The task is to find, among 11 crystals of space group I4/mmm, one whose longitudinal speed of sound equals 7.6 km/s within 0.2 km/s. Calculations with PET-OMAD-S in UPET 0.3.1 are done one candidate at a time.

The table gives the mean atomic mass of each candidate. These values are known in advance.

```json
[
  {"candidate": "Sn2Pb2Se3S", "mean atomic mass (u)": 115.10},
  {"candidate": "LiNi2P2", "mean atomic mass (u)": 37.25},
  {"candidate": "Ca2Bi", "mean atomic mass (u)": 96.38},
  {"candidate": "AgTe2Se", "mean atomic mass (u)": 110.51},
  {"candidate": "YRu2P2", "mean atomic mass (u)": 70.60},
  {"candidate": "YSc2BN4", "mean atomic mass (u)": 30.71},
  {"candidate": "HfTi2CN2", "mean atomic mass (u)": 52.37},
  {"candidate": "SrRh2P2", "mean atomic mass (u)": 71.08},
  {"candidate": "CaPd2Si2", "mean atomic mass (u)": 61.82},
  {"candidate": "BaRh2P2", "mean atomic mass (u)": 81.02},
  {"candidate": "CaRh2P2", "mean atomic mass (u)": 61.57}
]
```

Earlier results for crystals of space group I4/mmm show a pattern. Those with a higher mean atomic mass mostly have a lower longitudinal speed of sound. This guides the choice of candidates.

The starting candidate is CaPd2Si2. The value obtained is 5.2 km/s.

Too low. We move to a lower mean atomic mass and select YSc2BN4, with 30.71 u. There the value is 7.6 km/s.

The search is complete after two runs. This is the crystal sought.